At which biaxial strain in the (010) plane does the band gap of BaZr2SnO6 (Pmm2) reach 3.288 eV, within 0.006 eV? This is answered by calculations with r2SCAN in VASP 6.6.1. The structures used here come from an earlier relaxation with PBE. Runs can be carried out at -3.6, -2.4, -1.2 and 0 %, and at no other setting.

The first run, at -3.6 %, gives 3.157 eV. Since the first run sat at the end of the available range and fell short of the target, the remaining candidates all lie on one side. -2.4 % is taken next and yields 3.216 eV. From a linear estimate based on the last two runs, the target should be reached at roughly -0.9 %. The nearest available setting is -1.2 %, so the next run is made there. It gives 3.258 eV. A straight line through the last two runs reaches the target at about -0.3 %. The nearest available setting is 0 %, which gives 3.287 eV. This is within the tolerance, so the search ends.